### Finding the share of As replaced by Sb that gives Be2SiSnAs4 (I-4) a chosen band gap

In this part I wanted to find out at which share of As replaced by Sb the band gap of Be2SiSnAs4 (I-4) reaches 0.72 eV, within 0.04 eV. To answer this I ran calculations with HSE06 in VASP 6.6.1. Runs were possible only at 0, 25, 50, 75 and 100 %, so I had to choose from these values.

I started at 75 % and got 0.63 eV. The first result was too low. To see which direction would bring it up, I also calculated at 25 % and got 0.92 eV. From a linear estimate based on the last two runs, the target should be at about 59 %. I ran the closest available setting, 50 %, and got 0.74 eV. That is close enough to the target of 0.72 eV, and the search ended after three runs.